With LDA in VASP, 8 crystals of space group Pmm2 that contain ruthenium are calculated one at a time until a formation energy within 0.0080 eV/atom of −0.1102 eV/atom is found. For each candidate, the volume per atom is already available from previous calculations, as follows.

```
candidate  volume per atom (Å³)
PtRu3                     13.50
ZrRuPb2O6                 12.97
Ru2AsS                    14.69
Ru2AsTe                   17.33
Ru2AsSe                   15.93
Zn2PdRu                   13.36
IrRu3                     13.29
RuWN2                     10.19
```

Earlier work on crystals of space group Pmm2 that contain ruthenium shows that a larger volume per atom is mostly found together with a higher formation energy, and this is used to direct the search.

The search starts with PtRu3, which gives 0.0462 eV/atom. Since the value lies above the target, ZrRuPb2O6 is chosen for its smaller volume per atom of 12.97 Å³. Its result is −2.0306 eV/atom. Estimate (straight line through the last two results): volume per atom about 13.46 Å³. Nearest remaining: Zn2PdRu (13.36 Å³). Result: −0.1128 eV/atom. That identifies the crystal in question, and the search stops here.